The aim is to find the strain along [100] under uniaxial stress at which W2MoO9 (Cmmm) has a minimum direct gap of 0.972 eV to within 0.008 eV. Each run is a PBE calculation in Quantum ESPRESSO. Runs are restricted to -2, -1, 0, +1 and +2 %, with no intermediate settings possible.

Starting from −2 % gives 1.079 eV. Since the first run, at the extreme setting, came out too high, the search can only move in one direction. 0 % comes next and gives 1.022 eV. By a linear estimate, the target lies at about +1.8 %. The next run uses +2 %, the nearest available, and gives 0.922 eV. The last two runs, joined by a straight line, point to about +1.0 %. At +1 %, the nearest setting available, the result is 0.976 eV. The tolerance is met, and the search concludes.

Below is a list of all runs, from first to last.

| strain (%) | minimum direct gap (eV) |
|---|---|
| −2 | 1.079 |
| 0 | 1.022 |
| 2 | 0.922 |
| 1 | 0.976 |